The aim was to find the biaxial strain in the (100) plane that brings the minimum direct gap of GeSnO4 (I-4m2) to 1.820 eV, within 0.030 eV. I calculated it with PBEsol in VASP 6.6.1. I can only run the calculation at the following settings: -4.5, -3, -1.5 and 0 %.

At -1.5 %, the first run gives 2.050 eV. Since the result is too high and one run cannot show the direction, I ran a second calculation at -4.5 %. The result is 2.457 eV. A straight line through the last two runs reaches the target at about +0.2 %. The nearest setting available is 0 %, which gives 1.837 eV. The result meets the target of 1.820 eV within the tolerance, so the search ends after three runs.